For 9 crystals of four elements, the formation energy is calculated with PBEsol in VASP 6.6.1, candidate by candidate, until one reaches −0.775 eV/atom within 0.060 eV/atom. Earlier calculations provide the mean nearest-neighbour distance for the candidates as follows.

<table>
<tr><th>candidate</th><th>structure</th><th>mean nearest-neighbour distance (Å)</th></tr>
<tr><td>MgZn3CdTe5</td><td>R3m</td><td>2.663</td></tr>
<tr><td>Sr2LiAuO4</td><td>P4/mmm</td><td>2.165</td></tr>
<tr><td>Cs2CdPbBr6</td><td>Fm-3m</td><td>3.013</td></tr>
<tr><td>CdAu2GeSe4</td><td>Amm2</td><td>2.503</td></tr>
<tr><td>Mg3Hg3Se4S2</td><td>Cm</td><td>2.523</td></tr>
<tr><td>Al3CoNiRh</td><td>P4mm</td><td>2.486</td></tr>
<tr><td>CaMoSO2</td><td>P4/mmm</td><td>2.208</td></tr>
<tr><td>Al2InAs2P</td><td>Cm</td><td>2.434</td></tr>
<tr><td>MgCuMo2O8</td><td>P2</td><td>1.863</td></tr>
</table>

The choice of candidate follows a trend from earlier results for crystals of four elements: where the mean nearest-neighbour distance is larger, the formation energy is mostly higher as well. For CaMoSO2, the first candidate, the result is −1.915 eV/atom. The result lies below the target. Next is MgZn3CdTe5, whose mean nearest-neighbour distance of 2.663 Å is larger, and the calculation gives −0.459 eV/atom. Linear estimate from the last two results: a mean nearest-neighbour distance of about 2.564 Å. Nearest candidate left: Mg3Hg3Se4S2, with 2.523 Å, giving −0.723 eV/atom. That is within the tolerance, which ends the search with this crystal.